Among 13 films that contain nickel, find one with a density of states near the Fermi level of 0.265 states/eV per atom (tolerance 0.030 states/eV per atom). Calculations: PBEsol in the unnamed code, one candidate per run.

Each candidate's mean nearest-neighbour distance, from earlier calculations:

| candidate | crystal structure | film | mean nearest-neighbour distance (Å) |
|---|---|---|---|
| ZnBe6Ni(11-20) | R-3m | 9.2 Å | 2.1893 |
| NiCuAgSn(010) | P2_1/m | 4.3 Å | 2.5479 |
| Ni3Sn(10-10) | P6_3/mmc | 13.6 Å | 2.4928 |
| NiPdGe2(010) | P2_1/m | 5.3 Å | 2.3387 |
| NiSi2(311) | fluorite | 4.9 Å | 2.2835 |
| Al5Co2NiIr2(110) | P2/m | 10.6 Å | 2.4325 |
| Al2Ni9Si16(311) | – | 15 Å, Al at the surface | 2.2855 |
| Ni9Si16Sn2(311) | – | 15 Å, Sn at the surface | 2.2935 |
| Ni2PtRu3(100) | Pmma | 5.6 Å | 2.5103 |
| Al6NiCuPt2(11-20) | P3m1 | 6.2 Å | 2.4643 |
| Al13Co6Ni3Ir6Si2(110) | – | 8 Å, Si at the surface | 2.3828 |
| Al13Co6Ni3Pt2Ir6(110) | – | 8 Å, Pt at the surface | 2.4388 |
| Al4CoNiRu2(100) | I4/mmm | 8.3 Å | 2.4694 |

Earlier results for films that contain nickel show that a larger mean nearest-neighbour distance mostly goes with a higher density of states near the Fermi level, which guides the choice here. First up: Al13Co6Ni3Ir6Si2(110), giving 0.505 states/eV per atom. Too high. A smaller mean nearest-neighbour distance should help, so Al2Ni9Si16(311) (2.2855 Å) comes next and yields 0.326 states/eV per atom. Linear estimate: the target sits at a mean nearest-neighbour distance near 2.2523 Å. Of the remaining candidates, NiSi2(311) (2.2835 Å) is closest, giving 0.434 states/eV per atom. That went against the rule of thumb: NiSi2(311) is further from the target, so more than the mean nearest-neighbour distance matters. Since the value is too high, the next candidate is ZnBe6Ni(11-20), whose mean nearest-neighbour distance is smaller (2.1893 Å). Result: 0.282 states/eV per atom. That is the one, so no further candidates need to be checked.